Which of 10 crystals of space group P4/nmm has a density of 12.03 g/cm³, to within 0.30 g/cm³? Calculations with PBE in VASP 6.6.1, one candidate at a time, answer this. For every candidate, the mean atomic mass is known in advance and is listed below.

| candidate | mean atomic mass (u) |
|---|---|
| NaCuSe | 55 |
| Hf2Sb | 160 |
| NbSiAs | 65 |
| ZrIrP2 | 86 |
| BaTiGe | 86 |
| LuFeBiO | 114 |
| NiPd | 83 |
| CaHCl | 26 |
| AuPt | 196 |
| Fe2P | 48 |

For crystals of space group P4/nmm, previous results suggest that the density is usually higher when the mean atomic mass is higher. This steers the search.

Starting with Fe2P, the result is 7.00 g/cm³. This is below the target, so we move to a crystal with a higher mean atomic mass, namely ZrIrP2 (86 u), which gives 8.90 g/cm³. The linear estimate from the last two results is a mean atomic mass of about 149 u. The closest remaining candidate is Hf2Sb, at 160 u, which gives 11.97 g/cm³. That makes this the crystal we were after, and the search is complete.